At which biaxial strain in the (001) plane does the minimum direct gap of KTaO3 (cubic perovskite) reach 2.682 eV, within 0.007 eV? Calculations with PBE in VASP answer this. The choice is limited to -2, -1, 0, +1 and +2 %, since runs are possible only there.

A first run at 0 % yields 2.740 eV.

A second run is needed to find the direction, as the value is too high. At +1 % it gives 2.684 eV.

This meets the target of 2.682 eV within the tolerance after two runs.